To find which of 15 crystals of the WC type has a maximum zone-centre phonon frequency without LO shift of 103.0 cm⁻¹, within 20.0 cm⁻¹, we run PET-MAD-S 1.6 calculations in UPET on one candidate at a time. From earlier calculations we already know the mean nearest-neighbour distance for each candidate:

| candidate | mean nearest-neighbour distance (Å) |
|---|---|
| TaN | 2.22 |
| CuRu | 2.61 |
| SrLa | 3.88 |
| NbC | 2.28 |
| LuMg | 3.32 |
| GaAg | 2.84 |
| CdPb | 3.33 |
| ZrHf | 3.17 |
| TaC | 2.27 |
| ZrAl | 2.97 |
| TiCu | 2.70 |
| NbN | 2.24 |
| AgSb | 2.98 |
| NbP | 2.54 |
| AlRu | 2.56 |

In earlier results for crystals of the WC type, the maximum zone-centre phonon frequency without LO shift mostly falls as the mean nearest-neighbour distance rises, so a larger mean nearest-neighbour distance points to a lower maximum zone-centre phonon frequency without LO shift. This guides our choice.

Candidate one is TiCu, and its maximum zone-centre phonon frequency without LO shift is 267.0 cm⁻¹.

Too high. We pick a crystal with a larger mean nearest-neighbour distance, ZrHf (3.17 Å), and get 135.7 cm⁻¹.

The last two results give a linear estimate of about 3.29 Å for the mean nearest-neighbour distance. Of the remaining crystals, LuMg, at 3.32 Å, is nearest, and it gives 214.9 cm⁻¹.

The result for LuMg moved away from the target, against the rule of thumb, so mean nearest-neighbour distance is not all that counts. We continue the search. To come down, we choose SrLa, whose mean nearest-neighbour distance is larger, at 3.88 Å. Its result is 103.3 cm⁻¹.

This is the crystal we were looking for.